How the band gap of SiSnC2 (R3m) depends on share of Si replaced by Ge: status of the search

This part concerns SiSnC2 (R3m). Using PBEsol calculations in Quantum ESPRESSO 7.5, I search for the share of Si replaced by Ge at which its band gap is 0.979 eV, give or take 0.010 eV. Before these calculations, the structures had been relaxed with PBE. I can only run calculations at the following settings: 0, 33.3, 66.7 and 100 %.

My first calculation was at 0 %. The result is 0.890 eV. First run: extreme setting, value too low. Remaining settings lie on one side. Run at 66.7 % gives 1.082 eV.

Drawing a straight line through the last two results, I estimate the target at roughly 31 %. I ran the closest available setting, 33.3 %, and got 0.983 eV. With that, the target of 0.979 eV is met within the tolerance, after three runs in total.

The table below lists all the runs I have described so far, in the order I made them.

| share replaced (%) | band gap (eV) |
|---|---|
| 0 | 0.890 |
| 66.7 | 1.082 |
| 33.3 | 0.983 |